For Fe6CuSn4 (R-3m) I look for the pressure that brings the maximum atomic spin moment to 2.028 μB within 0.010 μB. The runs are PBEsol calculations done in VASP. For this question I am restricted to runs at 0, 5, 10 and 20 GPa.

A first calculation at 0 GPa yields 2.143 μB.

I began at an extreme setting, and the value came out too high. That leaves the settings on a single side, and of these I take 10 GPa next. The result is 2.027 μB.

The result falls inside the tolerance, and I stop the search at this point.

By interpolating between the runs I estimate that exactly 2.028 μB is reached at about 9.91 GPa.